# Strain along [0001] under uniaxial stress required for a given maximum atomic spin moment of Co2Ir (CdI2 type)

This search looks for the strain along [0001] under uniaxial stress that gives Co2Ir (CdI2 type) a maximum atomic spin moment of 1.650 μB, allowing 0.006 μB. All runs are done in VASP 6.6.1 with PBEsol. The available settings are restricted to -2.4, -1.2, 0, +1.2 and +2.4 %.

A first calculation at −2.4 % gives 1.565 μB.

Because the starting setting lies at the edge of the range and its result is too low, the remaining settings all lie on one side. Of these, −1.2 % is run next and yields 1.593 μB.

A straight line through the last two runs reaches the target at about +1.2 %. The nearest available setting is +1.2 %, which gives 1.648 μB.

That lies within the tolerance, so no further run is needed. Total: three runs.